At what strain along [001] under uniaxial stress does the volume per atom of Ga2CuPS2 (I-4m2) come to 19.66 Å³, within a tolerance of 0.02 Å³? Calculations with HSE06 in the unnamed code are used to find out. Calculations for this entry are available only at 0, +1.5, +3 and +4.5 %.

At 0 %, the starting point, the calculation yields 19.46 Å³. Given that stretching a crystal usually gives it more volume, a result that is too low calls for a move toward +1.5 %. The run there gives 19.57 Å³. A straight line through the last two runs reaches the target at about +2.7 %. The nearest available setting is +3 %, which gives 19.67 Å³. This meets the target of 19.66 Å³ within the tolerance, and the search is complete.